# The share of Hf replaced by Zr at which Hf3AlN (Cmcm) attains a given density

At what share of Hf replaced by Zr does the density of Hf3AlN (Cmcm) come to 6.128 g/cm³, within 0.300 g/cm³? This is settled by calculations with MS-PBEl in VASP. No settings other than 0, 33.3, 66.7, 83.3 and 100 % were accessible to the calculations.

The initial run at 33.3 % yields 9.605 g/cm³. The value exceeds the target, and the way to go is not yet known. A run at 66.7 % gives 7.740 g/cm³.

A straight line through the last two runs reaches the target at about 96 %. The nearest available setting, 100 %, gives 5.952 g/cm³. This is close enough to the target, and three runs suffice.